Among crystals that contain bromine, a crystal with the wanted density

The density of 13 crystals that contain bromine is calculated one by one with PBE+D3 in SIESTA until one comes within 0.20 g/cm³ of 3.30 g/cm³. The mean atomic mass of each candidate is already known and is listed below.

```json
[
  {"candidate": "AgAuIBr", "structure": "P3m1", "mean atomic mass (u)": 128},
  {"candidate": "BiSBr", "structure": "Pnma", "mean atomic mass (u)": 107},
  {"candidate": "Bi2IBrO2", "structure": "P4mm", "mean atomic mass (u)": 109},
  {"candidate": "Sb2IBrO2", "structure": "P4mm", "mean atomic mass (u)": 80},
  {"candidate": "CdIBr", "structure": "P3m1", "mean atomic mass (u)": 106},
  {"candidate": "Mg2AsBr", "structure": "R-3m", "mean atomic mass (u)": 51},
  {"candidate": "Cs2BaSnBr5Cl", "structure": "Amm2", "mean atomic mass (u)": 96},
  {"candidate": "KLi3Br4", "structure": "Pm-3m", "mean atomic mass (u)": 47},
  {"candidate": "Mg4As2BrCl", "structure": "P2/m", "mean atomic mass (u)": 45},
  {"candidate": "Cs2SnPbBr5Cl", "structure": "Amm2", "mean atomic mass (u)": 103},
  {"candidate": "Ag2BrCl", "structure": "P4/nmm", "mean atomic mass (u)": 83},
  {"candidate": "Mg2PBr", "structure": "R3m", "mean atomic mass (u)": 40},
  {"candidate": "CuBr", "structure": "zinc blende", "mean atomic mass (u)": 72}
]
```

Among crystals that contain bromine, a higher mean atomic mass has mostly gone with a higher density in earlier results, and the search uses this as a guide.

Cs2BaSnBr5Cl is calculated first. Its density is 3.80 g/cm³. The result lies above the target. The next candidate therefore has a lower mean atomic mass: Ag2BrCl, at 83 u, which gives 6.07 g/cm³. Contrary to the rule of thumb, Ag2BrCl lies further from the target, which shows that the mean atomic mass alone does not decide the result. The search goes on. With the value too high, a candidate with a lower mean atomic mass follows. Mg2PBr, whose mean atomic mass is 40 u, gives 2.42 g/cm³. The last two results, joined by a straight line, point to a mean atomic mass of about 50 u. Running Mg2AsBr (51 u), the nearest remaining, gives 3.68 g/cm³. A straight line through the last two results puts the target at a mean atomic mass of about 48 u. Of the candidates left, KLi3Br4 comes nearest (47 u), and it gives 3.12 g/cm³. This crystal is the one that was looked for, and the search ends after five runs.